We search for the biaxial strain in the (100) plane at which the density of In4Se3S (Cm) reaches 5.39 g/cm³ within 0.02 g/cm³, using PBE+D3(BJ) calculations in SIESTA. The available settings are limited to -3, -1.5, 0, +1.5 and +3 %.

We start at 0 % and obtain 5.23 g/cm³. So far the result is too low. From physics, stretching a crystal usually lowers its density. This points to -3 %, and the run gives 5.43 g/cm³.

The target lies between the results at -3 % and 0 %, so we next run -1.5 %, which lies between them. It gives 5.33 g/cm³. No setting meets the tolerance. The target of 5.39 g/cm³ lies between the results for -3 % and -1.5 %, which are neighbouring settings, but neither result falls within the tolerance. The closer of the two is -3 %, with 5.43 g/cm³. A linear interpolation between the two results reaches the target at about -2.4 %.